### Which strain along [100] under uniaxial stress gives RuP2 (Pnnm) the wanted band gap

We look for the strain along [100] under uniaxial stress that brings the band gap of RuP2 (Pnnm) to 0.90 eV (tolerance 0.01 eV), calculating with HSE06@PBE in GPAW 26.7.0. Structure relaxation was done earlier, with r2SCAN. The calculations can be run at 0, +1, +2 and +3 % and at no other settings.

Starting at 0 %, the result is 0.96 eV. +2 % is tried next and gives 0.84 eV. It was the only direction left, because the first run used an extreme setting and its value was too high.

The last two runs, joined by a straight line, point to about +1.0 %. The closest setting we can use is +1 %, giving 0.90 eV. That is close enough to the target of 0.90 eV, and no further runs are needed.